At what share of Ga replaced by Sn does Ga2O3 (C2/m) reach a distance to the site's neighbours of 2.020 Å, within 0.004 Å? To find out, I run calculations with r2SCAN in VASP. For reference, the settings that can be run are 0, 8.33, 12.5 and 25 %. Values in between cannot be computed directly.

The run at 25 % comes out at 2.037 Å.

The starting point was the extreme setting, and the value it produced was too high. Because no setting lies further out, the remaining candidates are all on one side. Running 8.33 % gives 2.008 Å.

The straight line through the two latest points crosses the target at roughly 15.2 %. At 12.5 %, the nearest setting, the value is 2.017 Å.

This lies within the tolerance of the target, so the search ends here.